**Searching crystals of space group P4mm for a wanted formation energy**

Target: a formation energy of -2.78 eV/atom, within 0.10 eV/atom, among 12 crystals of space group P4mm. Each candidate is calculated separately with PBEsol in VASP 6.6.1. We already have the mean nearest-neighbour distance for all candidates from earlier calculations:

\begin{tabular}{lr}
\hline
candidate & mean nearest-neighbour distance (Å) \\
\hline
TiNiPtRu & 2.5658 \\
YbWSnO6 & 1.9792 \\
ZnCo3Ni3Pd & 2.4661 \\
LaScCu2Te2O2 & 2.4086 \\
AlIn4Sb4P & 2.8687 \\
KLaHfSnO6 & 2.1881 \\
Ti2AlCu & 2.6456 \\
Li2PbAsP & 2.5961 \\
TiAlCu2 & 2.5292 \\
BaHfSnPbO6 & 2.1906 \\
Al3NiCuRu & 2.5238 \\
Al5Ni2IrRu2 & 2.5213 \\
\hline
\end{tabular}

Earlier results for crystals of space group P4mm show that those with a larger mean nearest-neighbour distance mostly have a higher formation energy as well. That guides which candidate to try.

First candidate: AlIn4Sb4P. Its formation energy comes out at 0.11 eV/atom.

The result is above the target, so the next candidate should have a smaller mean nearest-neighbour distance. BaHfSnPbO6 has 2.1906 Å and comes out at -2.50 eV/atom.

A linear estimate from the two most recent results suggests a mean nearest-neighbour distance of approximately 2.1179 Å. The nearest remaining candidate is KLaHfSnO6, with 2.1881 Å, which yields -2.83 eV/atom.

That matches the target of -2.78 eV/atom, and the search is done after three runs.